Our goal is a maximum zone-centre phonon frequency without LO shift of 629 cm⁻¹, within 20 cm⁻¹, among 12 crystals of space group P4/mmm. We compute the maximum zone-centre phonon frequency without LO shift of one candidate after another with PET-OMat-S in UPET. The table lists the mean atomic mass of each candidate, which we already know.

| candidate | mean atomic mass (u) |
|---|---|
| Al2CuAg | 56.34 |
| Zr3HfN4 | 63.52 |
| TaAl2Rh | 84.46 |
| Co2RhW | 101.15 |
| BaTi2PbS6 | 63.26 |
| V2CN | 31.98 |
| La2CuPd | 111.95 |
| GaFe6Pt | 74.98 |
| Ba2FeNiO6 | 48.52 |
| LaRu2BiO6 | 64.60 |
| Sr2VPtO6 | 51.73 |
| CrMoN2 | 43.99 |

For crystals of space group P4/mmm, earlier results link a higher mean atomic mass to a lower maximum zone-centre phonon frequency without LO shift in most cases. We let this steer the search. The first candidate is GaFe6Pt. It gives 274 cm⁻¹. The value is too low. Next comes V2CN, whose mean atomic mass of 31.98 u is lower, and it gives 631 cm⁻¹. That value matches the target, 629 cm⁻¹, and the search ends after two runs.